Calculations with PBEsol in VASP are used to find the thickness of a film with (100) faces at which NbSiAs (P4/nmm) has a density of states near the Fermi level of 0.60 states/eV per atom, to within 0.02 states/eV per atom. The choice is limited to 3.5, 6.9, 10.4 and 13.9 Å, because runs were possible only at these settings.

A first run at 13.9 Å results in 0.38 states/eV per atom.

With the first run at the limit of the range and its value too low, only the settings on the far side were left to try. 6.9 Å came next and gave 0.59 states/eV per atom. This is within the tolerance, so the search ended after two runs.